At which biaxial strain in the (0001) plane does the mean nearest-neighbour distance of AlN (wurtzite) come to 1.8953 Å, within 0.0006 Å? We answer this with calculations using MEAM in LAMMPS. Runs are possible only at -1.5, -0.75, 0, +0.75 and +1.5 %, and the search therefore stays within this set.

Starting at -0.75 %, we find 1.8864 Å. The current value is too low. Since stretching a crystal usually moves its atoms apart, the search moves to +0.75 %, which gives 1.8949 Å. This is close enough to the target of 1.8953 Å, and the protocol ends after two runs.